### Matching a set formation energy among crystals that contain aluminium

This search covers 10 crystals that contain aluminium. It seeks a formation energy of -0.8923 eV/atom (tolerance 0.0900 eV/atom) and calculates it with vdW-DF in SIESTA for one candidate at a time. The volume per atom of each candidate, known from earlier calculations:

| candidate | volume per atom (Å³) |
|---|---|
| Al2PN (P3m1) | 15.81 |
| TiNbAl2Ru4 (P4/mmm) | 14.99 |
| Al3InO6 (R3) | 10.04 |
| AlCu (R-3m) | 14.58 |
| Al3GaO6 (R3) | 9.35 |
| ScAl2InO6 (Imm2) | 10.35 |
| NbAl3Ni2 (P4/mmm) | 14.16 |
| Al2AsP (Pmc2_1) | 23.01 |
| AlBN2 (Cmm2) | 12.37 |
| ScAl3O6 (R3) | 9.73 |

Guide for crystals that contain aluminium, from earlier results: a larger volume per atom mostly comes with a higher formation energy.

1. For ScAl2InO6, the first candidate, the result is -2.8746 eV/atom.
2. Below the target. A larger volume per atom is tried with Al2PN (15.81 Å³), which gives -0.8745 eV/atom.

With this result the search is complete: this crystal meets -0.8923 eV/atom.